At what strain along [001] under uniaxial stress does the density of CuAg5Sn2 (Pm) come to 9.435 g/cm³, within 0.007 g/cm³? To find out, calculations were run with PBE in VASP 6.6.1. Calculations are available only at the settings -3.6, -2.4, -1.2 and 0 %.

Starting at 0 %, the calculation produces 9.345 g/cm³. It is established that stretching a crystal usually lowers its density. Since the value so far is too low, the search moved to -2.4 %, where the calculation gave 9.413 g/cm³.

From the last two runs, a linear estimate puts the target at roughly -3.2 %. At -3.6 %, the nearest setting available, the result is 9.450 g/cm³. Between the neighbouring settings -3.6 % and -2.4 %, the result passes the target of 9.435 g/cm³, but neither setting gives a value within the tolerance. The closest result, 9.450 g/cm³, belongs to -3.6 %. A linear estimate between the two puts the target at about -3.1 %.